### Identification of a crystal with a given surface energy among films that contain tungsten

Calculations with r2SCAN in the unnamed code are used to find, among 12 films that contain tungsten, one with a surface energy of 2.2 J/m² within 0.1 J/m². Each calculation treats a single candidate. Earlier calculations provide the mean nearest-neighbour distance for all candidates. These values are collected below.

| candidate | crystal structure | film | mean nearest-neighbour distance (Å) |
|---|---|---|---|
| Rh2WO6(001) | P4_2/mnm | 9.0 Å | 1.912 |
| Ta2NbW5(100) | I4/mmm | 6.8 Å | 2.731 |
| Ir3W(10-10) | P6_3/mmc | 14.3 Å | 2.680 |
| RuWN(100) | P4/nmm | 4.2 Å | 1.996 |
| HfWO4(010) | Pmn2_1 | 9.8 Å | 1.957 |
| WO3(100) | P4/ncc | 7.9 Å | 1.765 |
| HfWN2(11-20) | P-6m2 | 8.8 Å | 2.118 |
| WMoSi4(100) | Cmmm | 11.2 Å | 2.538 |
| WMo2C3(11-20) | P-6m2 | 4.3 Å | 2.070 |
| Ta3WMo2(010) | Amm2 | 8.0 Å | 2.594 |
| W2MoSi5Ge(010) | Cm | 6.8 Å | 2.536 |
| WP2(010) | C2/m | 4.7 Å | 2.391 |

In earlier results for films that contain tungsten, the mean nearest-neighbour distance and the surface energy mostly rise together, a larger mean nearest-neighbour distance corresponding to a higher surface energy. This trend directs the search. Starting with Ir3W(10-10), one obtains 3.2 J/m². The result exceeds the target. The next candidate is therefore WP2(010), whose mean nearest-neighbour distance is smaller at 2.391 Å. Its result is 1.9 J/m². By a linear estimate, the target corresponds to a mean nearest-neighbour distance of about 2.458 Å. The candidate nearest to this, W2MoSi5Ge(010) at 2.536 Å, yields 2.3 J/m². The crystal thus meets the target of 2.2 J/m², and no further candidate is examined.